### Finding the biaxial strain in the (010) plane that gives ZrSnPb2O6 (Pmm2) a set band gap

At which biaxial strain in the (010) plane would the band gap of ZrSnPb2O6 (Pmm2) come to 2.06 eV, within 0.01 eV? We answered this with PBEsol runs in VASP. Only the settings 0, +1.2, +2.4 and +3.6 % were accessible to the calculations.

A first run at 0 % gave 2.29 eV. Because the first run, at an extreme setting, already gave a value that was too high, the search could only move in one direction. +2.4 % came next and gave 2.14 eV. Following a straight line through the previous two runs to about +3.7 %, we ran at the nearest setting, +3.6 %, and obtained 2.06 eV. This met the target of 2.06 eV within the tolerance after three runs in total.